This search concerns Li2SiO3 (Cmc2_1): which biaxial strain in the (100) plane gives a band gap of 7.433 eV, within 0.007 eV? Each run is an HSE06@PBE calculation in GPAW 26.7.0. The crystal structures had been relaxed with LDA before these calculations. We can only run the calculations at -2.4, -1.6, -0.8 and 0 %.

The first run, at -2.4 %, gives 7.474 eV.
The value from the first run, made at the extreme setting, is too high. With only one direction left, we take -0.8 % next. The result is 7.387 eV.
The linear estimate from the last two runs puts the target near -1.65 %. We run at -1.6 %, the closest setting available, and get 7.434 eV.
The value lies within the tolerance of the target, so no further runs are needed.